Using PBEsol in CP2K, we searched for the pressure at which Ba2CuTeSe6 (I4/m) has a mean nearest-neighbour distance of 2.7088 Å, within 0.0010 Å. Only 0, 0.5, 1 and 1.5 GPa are available as settings for the runs.

The first run, at 0 GPa, gives 2.7166 Å. It is known that pressure usually brings the atoms closer together. The result so far was too high, so the next setting was 1 GPa. This gave 2.7024 Å.

From a straight line through the last two results, the target lies at about 0.55 GPa. At 0.5 GPa, the closest setting, the value is 2.7094 Å. This is within the tolerance, and the search ends.

We list the runs in the table below. They appear in the order in which they were made.

```
pressure (GPa)  mean nearest-neighbour distance (Å)
0                                            2.7166
1                                            2.7024
0.5                                          2.7094
```